Using MACE with MACE-MPA-0+D3(BJ), we search for the share of Ga replaced by Al that brings the lattice parameter b of CaGa4O7 (C2/c) to 8.945 Å within 0.010 Å. Calculations are available only at 0, 25, 50, 87.5 and 100 %.

A first calculation at 0 % yields 9.181 Å.

The opening run at an extreme setting came out too high, which leaves settings on one side only. At 25 %, the value is 9.108 Å.

The last two results, joined by a straight line, meet the target near 81 %. At 87.5 %, the closest available setting, the value is 8.945 Å.

The result lies within tolerance, so the search stops after three runs.